Using PBEsol in Quantum ESPRESSO, I searched for the biaxial strain in the (001) plane that brings the elastic constant C11 of SiO2 (rutile) to 355 GPa, within 5 GPa. Runs can be done at 0, +0.8, +1.6 and +2.4 % and at no other setting.

The search began at 0 %, with a result of 420 GPa. My first run used a setting at one end of the available range, and its value was already too high. That left only the settings on one side, so I ran +0.8 % next, which gave 388 GPa. Drawing a straight line through the last two results, I expected the target near +1.62 %. The closest setting I could use was +1.6 %, which gave 356 GPa. Since this lies within the tolerance, no further runs were needed. The search took three runs in total.